We look among 9 crystals of space group I-4m2 for a formation energy of -0.7501 eV/atom, within 0.0900 eV/atom. The formation energy is computed for a single candidate at a time, using SOGGA in VASP 6.6.1.

Past calculations have worked out the volume per atom for each of these crystals. The table below collects them.

```
candidate,volume per atom (Å³)
Zr4CN2,13.8
Zr2SiGeO8,11.3
Ti4CN2,10.7
ZrHfSiGeO8,11.2
Nb4CN2,11.8
Hf4CN2,13.2
Hf2SiGeO8,11.1
Zn2CdSeS2,21.8
MgZn2SeS2,21.2
```

A rule of thumb guides the next pick. In earlier results for crystals of space group I-4m2, those with a larger volume per atom mostly have a higher formation energy.

The search begins with Hf2SiGeO8. The calculation gives -2.9666 eV/atom. That is too low. So the next crystal should have a larger volume per atom. We pick Zn2CdSeS2, with 21.8 Å³. It gives -0.6468 eV/atom. A straight line through the last two results puts the target at a volume per atom of about 21.3 Å³. Of the crystals left, MgZn2SeS2 comes closest, at 21.2 Å³. It gives -0.8964 eV/atom. The search has not found the crystal it was after. Its volume per atom should be between 21.2 Å³ and 21.8 Å³, judging by the results so far and by the rule that steered the search. None of the candidates not yet tried lies there. The nearest result was for Zn2CdSeS2, at -0.6468 eV/atom.